**Si (diamond): thickness of a hydrogen-capped film with (111) faces required for a given electron affinity**

The thickness of a hydrogen-capped film with (111) faces is sought at which Si (diamond) has an electron affinity of 3.58 eV (tolerance 0.02 eV). Runs are done with HSE06 in Quantum ESPRESSO. Relaxation of the structures had been done separately with r2SCAN. No settings other than 6.3, 9.4, 12.6 and 15.7 Å can be run.

The initial calculation is made at 6.3 Å and returns 3.21 eV. With 9.4 Å, the next run gives 3.42 eV. This follows from the first run, which used the outermost setting and returned a value that was too low, so only one side of the range was left to search.

Not far enough yet. At 12.6 Å, further along, the value is 3.53 eV. The change was in the right direction but too small, so 15.7 Å is run next and gives 3.57 eV. That meets the target of 3.58 eV within the set tolerance, so no further runs are needed.